**Searching crystals that contain boron for a given band gap**

Aim: among 11 crystals that contain boron, find one with a band gap of 3.61 eV, within 0.10 eV. Candidates are calculated one by one with PBE in Quantum ESPRESSO 7.5. Before these calculations, each structure was relaxed using PBEsol.

Known in advance for every candidate is its mean atomic mass, given here.

```
candidate         mean atomic mass (u)
GaBSbP (Pmm2)                    58.32
Na2AlBC2 (P-6m2)                 17.97
YCo2Ni2B (C222)                  55.83
B2AsN (R3m)                      27.64
Al3BP3N (Amm2)                   24.84
ScBN2 (Pmn2_1)                   20.95
BNO4 (I-4)                       14.80
Sc2BN3 (P3m1)                    23.79
B3AsPN (P3m1)                    25.39
AlB3N4 (P3m1)                    14.43
AlBN2 (P-4m2)                    16.45
```

In earlier results for crystals that contain boron, the band gap was mostly smaller where the mean atomic mass was higher. This rule, limited to crystals that contain boron, informs the selection.

Starting with Na2AlBC2, the result is 0.00 eV.

Since the value is too low, AlB3N4 is chosen for its lower mean atomic mass of 14.43 u. Its result is 3.56 eV.

This is the crystal that was looked for, so the search ends here.